The target is a band gap of 3.46 eV, within 0.10 eV, among 14 crystals that contain magnesium. The band gap is obtained for one candidate at a time from AM05 calculations in Quantum ESPRESSO. The mean atomic mass of each candidate is already known and is listed below.

| candidate | mean atomic mass (u) |
|---|---|
| La2MgSiO6 (P4/mmm) | 42.62 |
| MgHgS2 (P3m1) | 72.25 |
| Mg2SiO4 (spinel) | 20.10 |
| MgS (wurtzite) | 28.18 |
| Mg3ZnO4 (Pmmm) | 25.29 |
| MgHgTe2 (I-42d) | 120.02 |
| La2MgO4 (I4/mmm) | 52.30 |
| MgHf3N4 (Pm-3m) | 76.98 |
| MgAu (CsCl type) | 110.64 |
| Mg2TeS (R3m) | 52.07 |
| MgZn3Se4 (P3m1) | 67.04 |
| MgIn2O4 (spinel) | 45.42 |
| MgO (zinc blende) | 20.15 |
| LiMgOs2O6 (R32) | 50.77 |

Within crystals that contain magnesium, earlier results show a smaller band gap mostly accompanying a higher mean atomic mass, which guides the selection.

The search begins with La2MgSiO6, which gives 3.11 eV. Since the value is too low, a candidate with a lower mean atomic mass follows, namely MgS with 28.18 u. The calculation gives 3.38 eV. The result matches the target of 3.46 eV, so this is the crystal that was looked for.